For CdCu2SiTe4 (Aem2), the share of Te replaced by Se is varied until the mean nearest-neighbour distance comes within 0.01 Å of 2.53 Å. All runs use PET-MAD-S 1.6 in UPET. The choice of setting is limited to 0, 12.5, 62.5, 87.5 and 100 %.

The first run, at 62.5 %, gives 2.45 Å. The value is below the target. A second run at 12.5 % is needed to find the direction. It gives 2.53 Å. The search ends here, after two runs. The result is within the tolerance.